# Finding the strain along [11-20] under uniaxial stress at which GaIn3Se4 (P3m1) reaches a target volume per atom

The question: at which strain along [11-20] under uniaxial stress does the volume per atom of GaIn3Se4 (P3m1) reach 28.37 Å³, within 0.01 Å³? We answer it with SevenNet-l3i5+D3(BJ) calculations in SevenNet 0.13.0. Runs are possible only at -1, 0, +1 and +2 %.

Starting at 0 % gives 28.47 Å³.
The value so far is too high. Since stretching a crystal usually gives it more volume, the next setting is -1 %. It gives 28.37 Å³.
This is within the tolerance. The search ends after two runs.